To locate the share of Ga replaced by Au at which BaGa5 (P6/mmm) attains a density of 10.8 g/cm³ within 0.4 g/cm³, we performed PBEsol calculations in GPAW 26.7.0 at several settings. Within the present set of calculations, the setting can take only the values 0, 40, 60, 80 and 100 %, and values in between are not accessible.

The search opens with a run at 80 %, which gives 12.0 g/cm³.

Because the value is too high and the direction of the change is not yet known, a second calculation is carried out at 60 %, giving 10.9 g/cm³. The target of 10.8 g/cm³ is thus met within the tolerance, which concludes the search.